Selection of crystals that contain gold by formation energy

Which of 12 crystals that contain gold has a formation energy of -0.48 eV/atom, within 0.03 eV/atom? The formation energy is calculated for one candidate at a time with HSE06 in the unnamed plane-wave code. Each candidate's mean atomic mass, known in advance, is given below.

| candidate | structure | mean atomic mass (u) |
|---|---|---|
| CuAuSn | R-3m | 126.41 |
| In2AgAuS4 | I-4 | 82.84 |
| Cu5Au5Sn2 | P2_1 | 128.33 |
| AgAuPdSn2 | P3m1 | 129.74 |
| InAuSn | I4/mmm | 143.50 |
| AlAuS2 | P3m1 | 72.02 |
| In7CuAu4 | P-43m | 137.93 |
| InAu4Pd7 | P-43m | 137.30 |
| V5Au | Cmmm | 75.28 |
| Au4W | I4/m | 194.34 |
| Au5Pt3 | R-3m | 196.26 |
| Al2AuPt | P2_1/c | 111.50 |

Candidates are selected according to a trend among crystals that contain gold: earlier results show that a higher mean atomic mass mostly goes with a higher formation energy.

Starting with AgAuPdSn2, the result is -0.19 eV/atom. To lower the result, In2AgAuS4, with a lower mean atomic mass of 82.84 u, is calculated next: -0.47 eV/atom. This crystal meets the criterion, and the search concludes after two runs.